Goal: a maximum atomic spin moment of 4.09 μB, with a tolerance of 0.01 μB. Candidates: 10 crystals of space group Cm that contain tellurium. Method: PBEsol in VASP 6.6.1, one crystal per run.

The mean nearest-neighbour distance of every candidate is known from earlier calculations and listed below.

```
candidate   mean nearest-neighbour distance (Å)
MnZnTe2                                   2.631
MnCdTe2                                   2.704
MnHgTe2                                   2.701
MgMnTeSe                                  2.738
Mn2TeSe                                   2.501
CdCoTe2                                   2.557
NaLiMn3Te4                                2.736
Mn2ZnCdTe4                                2.680
LiMnTeSe                                  2.506
MnZnTeSe                                  2.676
```

Among crystals of space group Cm that contain tellurium, those with a larger mean nearest-neighbour distance mostly have a larger maximum atomic spin moment, according to earlier results. The choice follows that.

MnZnTeSe comes first, with a maximum atomic spin moment of 3.95 μB. The last result is below the target, so the search moves to a larger mean nearest-neighbour distance. MnHgTe2, with 2.701 Å, gives 4.09 μB. The search ends here, after two runs. This crystal is the one sought.